The task is to find which of 11 crystals that contain zirconium reaches an effective electron mass of 0.710 mₑ ±0.020 mₑ. Candidates are run one by one with PBE+D3(BJ) in VASP.

Previous calculations provide the minimum direct gap for each candidate, listed below.

| candidate | structure | minimum direct gap (eV) |
|---|---|---|
| ZrHf3Se4S4 | P3m1 | 0.63 |
| SrZrI2O2 | P4mm | 2.08 |
| ZrZnI6 | R3 | 1.44 |
| ZrHf3N4Cl4 | Cm | 2.41 |
| Zr2Hf3S10 | P-3m1 | 1.43 |
| ZrGe2SnO8 | Pmm2 | 0.88 |
| ZrPbI2O2 | P4mm | 2.02 |
| Zr3SeS5 | P3m1 | 1.00 |
| BaZrI2O2 | P4mm | 1.80 |
| CaZrI2O2 | P4mm | 2.30 |
| ZrHfSi2O8 | Amm2 | 3.03 |

For crystals that contain zirconium, previous calculations show minimum direct gap and effective electron mass mostly rising together: a larger minimum direct gap, a larger effective electron mass. The choice follows from that. The first candidate is ZrGe2SnO8, with an effective electron mass of 0.232 mₑ. Fell short. Next, CaZrI2O2, whose minimum direct gap is larger at 2.30 eV, gives 0.791 mₑ. By a linear estimate the target needs a minimum direct gap of about 2.09 eV. I ran SrZrI2O2 (2.08 eV), the nearest remaining, and got 0.718 mₑ. It matches 0.710 mₑ, which ends the search after three runs.